### Search over biaxial strain in the (001) plane for a given minimum direct gap of Mg3ZnO4 (Cmmm)

The question addressed here is which biaxial strain in the (001) plane gives Mg3ZnO4 (Cmmm) a minimum direct gap of 4.99 eV, to within 0.02 eV. Runs are carried out with HSE06+D3(BJ)-ATM in the unnamed code. Prior to these calculations, all structures had been relaxed using PBEsol. Calculations can be run only at the following settings: -1.2, 0, +1.2 and +2.4 %.

The search begins at +1.2 %, where the value is 5.17 eV.

The value is too high. With only one point there is no indication of direction, so a second run follows at -1.2 %, giving 5.44 eV.

The last two points, joined by a straight line, meet the target at around +2.8 %. Taking the nearest available setting, +2.4 %, the result is 4.98 eV.

That lies within tolerance of the target of 4.99 eV, and the search stops after three runs.